The runs below search for the strain along [110] under uniaxial stress that gives SnPbTeSe (P4/mmm) a uniaxial stress of −1.4 GPa, allowing 0.3 GPa either way. They were done with LDA in VASP. The settings covered by the runs are -2, -1, +1 and +2 %. No other settings can be checked with this data.

The first run, at +2 %, gives 2.5 GPa. At this point the value is too high. The search continues on the side given by the fact that more stretching needs more tensile stress, which leads to −1 % and a result of −1.5 GPa. This meets the target of −1.4 GPa within the tolerance. The search took two runs in total.